This brief seeks the strain along [100] under uniaxial stress that brings the density of ScTaO4 (I-4m2) to 5.982 g/cm³ within 0.004 g/cm³, using PET-OMat-S in UPET 0.3.1. Calculations are restricted to -3, -1.5, 0, +1.5 and +3 %, with no values in between.

Starting at 0 % gives 5.944 g/cm³.

So far the value is too low. It is known that stretching a crystal usually lowers its density. Accordingly, -3 % is tried next and gives 5.992 g/cm³.

The target lies between the results at -3 % and 0 %, so the next run is at -1.5 %, between them. It gives 5.970 g/cm³.

The target of 5.982 g/cm³ sits between the results for -3 % and -1.5 %, two neighbouring settings, and neither is close enough. -3 % gives the nearer value, 5.992 g/cm³. A linear fit between the two suggests about -2.3 %.